### Finding the pressure that gives VFeC (P3m1) a chosen lattice parameter c

This search looks for the pressure that gives VFeC (P3m1) a lattice parameter c of 4.148 Å, to within 0.003 Å. Each run is a SevenNet-0 calculation in SevenNet. Runs can be made at 0, 2, 4 and 8 GPa only.

The search starts at 0 GPa. This gives 4.182 Å. So far the value was too high. The search moved to 4 GPa because pressure usually shortens the lattice parameters. This run gave 4.150 Å. This is close enough to the target. The search took two runs in all.